Screening crystals of space group Pm by volume per atom

Which of 12 crystals of space group Pm had a volume per atom of 9.5 Å³, within 0.8 Å³? We calculated one candidate after another with PET-OMAD-S+D3(BJ) in UPET.

Each candidate's mean atomic mass, known beforehand, is listed here.

```
candidate      mean atomic mass (u)
Cd8Se7S                       92.76
WMoS4                         68.01
Y3AlGa3InN8                   45.61
Cd2Hg2Te3S                   130.11
Bi2Sb2Te2Se3S                118.57
BiSb3Te4Se2                  124.26
HfSi2GeO8                     36.27
Ga4In4As7P                    80.85
Mo4SeS7                       57.27
ZrSi2GeO8                     29.00
Si3Ge3N8                      29.59
W4SeS7                        86.56
```

For crystals of space group Pm, a higher mean atomic mass had mostly come with a larger volume per atom in earlier results, so the search followed that trend.

First, Mo4SeS7 was calculated and gave 16.6 Å³. Too high: the next choice was ZrSi2GeO8, whose mean atomic mass was lower at 29.00 u. The result was 9.3 Å³. That matched the target of 9.5 Å³, so the search stopped after two runs.